For SbAsTe2S (single layer), the biaxial strain in its plane is to be found at which the mean nearest-neighbour distance comes to 2.793 Å ± 0.002 Å. Each setting is calculated with PBEsol in GPAW. Calculations are available only at the following settings: -1.5, 0, +1.5 and +3 %.

Run 1 is made at +3 %. It gives 2.806 Å.

So far the result is too high. It is known that stretching a crystal usually moves its atoms apart. The search therefore continues with +1.5 %, and the calculation returns 2.792 Å.

The deviation from the target is now within the tolerance. The search therefore ends after two runs.

For reference, interpolating between the runs gives about +1.61 % as the setting for exactly 2.793 Å.